**Finding a crystal of the desired surface energy among films that contain platinum**

The question was which of 15 films that contain platinum had a surface energy of 1.7 J/m², within 0.1 J/m². The surface energy was calculated with PET-MAD-S 1.6 in UPET 0.3.1, one candidate at a time.

Previous calculations supplied the mean nearest-neighbour distance of all candidates, which are set out in the following table.

```
candidate	crystal structure	film	mean nearest-neighbour distance (Å)
Cu3Pt(111)	Cu3Au type	4.2 Å	2.55
PtSb(11-20)	NiAs type	4.2 Å	2.64
Cu3Pt2(10-11)	R-3m	9.2 Å	2.51
Al2Pt(110)	antifluorite	12.6 Å	2.51
LaPt2Si2(110)	P4/nmm	6.4 Å	2.57
K2PtBr6(111)	Fm-3m	11.5 Å	2.72
PtSn4(001)	Ccce	6.4 Å	2.64
NiPtSi2(010)	Pmc2_1	11.7 Å	2.31
AlInPt(110)	half-Heusler	8.8 Å	2.57
PtIr4(110)	I4/m	4.3 Å	2.53
ZnCuAgPt(110)	Pmm2	6.7 Å	2.59
InPt3(111)	Cu3Au type	6.9 Å	2.79
TiPtSi2(100)	Pmn2_1	5.3 Å	2.45
Rb2PtS2(100)	Immm	3.7 Å	2.61
Ga3Pt2(0001)	P-3m1	20.9 Å	2.54
```

In choosing among the candidates, use was made of earlier results for films that contain platinum: those with a larger mean nearest-neighbour distance had mostly shown a lower surface energy. The search began with Al2Pt(110), which gave 1.4 J/m². This was too low, so a crystal with a smaller mean nearest-neighbour distance was taken next: TiPtSi2(100), whose mean nearest-neighbour distance was 2.45 Å. It gave 1.6 J/m². The crystal examined last was accordingly the one being looked for.